We now ask which of 13 crystals of space group P3m1 has a density of 3.8 g/cm³, within 0.1 g/cm³. The density is calculated with PET-OMAD-S in UPET 0.3.1, one candidate at a time.

Below, the candidates are listed with their mean atomic mass, which we know beforehand.

```
candidate,mean atomic mass (u)
TaWN2,98.2
GeSnC,67.8
TaV5CN5,43.1
Si5Sn7,80.9
GaInSb2,107.0
ScGa2InN4,44.4
SnTeSe,108.4
Y2GaBN4,39.3
AlGaIn2N4,47.8
Zn4Te2SeS,78.5
Al5InAs3N3,43.0
Ge2SnTe2Se,99.7
TiAl,37.4
```

Among crystals of space group P3m1, a higher mean atomic mass has mostly gone together with a higher density in earlier results. This helps us decide which candidate to try next. We begin with Ge2SnTe2Se, which gives 6.3 g/cm³. That lies above the target, so we look for a lower mean atomic mass. The choice is GeSnC, whose mean atomic mass is 67.8 u, and the result is 6.3 g/cm³. The result is above the target. We therefore choose a candidate with a lower mean atomic mass, namely Y2GaBN4 at 39.3 u, and obtain 4.9 g/cm³. This is too high, so we turn to a crystal with a lower mean atomic mass: TiAl, whose mean atomic mass is 37.4 u. It gives 3.8 g/cm³. Since this falls within the tolerance, this crystal is the answer, found after four runs.